We determine the share of Zr replaced by Ti at which the band gap of Zr2N2O (I4/mmm) reaches 1.824 eV within 0.030 eV, using HSE06 calculations in VASP. All structures had previously been relaxed at the r2SCAN level. Runs are available at 0, 25, 50, 75 and 100 % and at no intermediate values.

At 50 %, the initial calculation yields 2.124 eV. The value exceeds the target. Since a single run gives no direction, we try 0 % next, obtaining 2.711 eV. Linear estimation from the last two points suggests about 76 %, so 75 % is run next, yielding 1.828 eV. This lies within the tolerance of the target, so the search ends after three runs.